We search among 12 crystals that contain germanium for one whose extinction coefficient at 193 nm equals 2.608 to within 0.050. Each candidate is calculated in turn, using PBEsol in VASP.

Before the search begins, it helps to recall the band gap of each candidate, which earlier calculations have already provided. These values are given in the following table.

```
candidate,structure,band gap (eV)
MoSiGe,P3_212,0.00
GeSnO3,cubic perovskite,1.72
IrGe,Pnma,0.00
MgGe2SeS2,I4/mmm,0.40
Mg2Ag4GeSnSe8,C2,0.29
NiGe,Pnma,0.00
MgAg2GeSe4,I-4,0.42
Mg3BeGe4P8,C2,0.96
Sr2SiGeO6,P4/mmm,1.20
GePbP2,I-42d,0.00
Cu2HgGeTe2S2,Fmm2,0.00
ZrGe2SnO6,P4/mmm,1.36
```

In earlier results for crystals that contain germanium, a larger band gap has mostly been accompanied by a lower extinction coefficient at 193 nm. We use this trend to decide which of the candidates to examine.

The first candidate is MgAg2GeSe4, and its extinction coefficient at 193 nm comes out as 2.047. Being below the target, the result points toward a smaller band gap, so we calculate IrGe (0.00 eV) and find 2.582. With that, the search is over, since this crystal matches the target within the tolerance after two runs.